Using CP2K with PBE, the search determines the biaxial strain in the (001) plane at which the volume per atom of SrZrO3 (Imma) equals 13.880 Å³, within a tolerance of 0.020 Å³. Runs are possible only at the following settings: -2.4, -1.6, -0.8 and 0 %.

At 0 %, the starting point, the result is 14.366 Å³.
The latest result is too high. The next setting is taken from the side indicated by the fact that stretching a crystal usually gives it more volume, so the search proceeds to -0.8 %, where the value is 14.210 Å³.
From the last two points, a linear estimate places the target at roughly -2.49 %. The run at -2.4 %, the closest setting on offer, returns 13.893 Å³.
Since the result falls inside the tolerance, the search is complete after three runs.

Taken together, the runs described in this section are summarised below in the order in which they were made.

```
strain (%),volume per atom (Å³)
0,14.366
-0.8,14.210
-2.4,13.893
```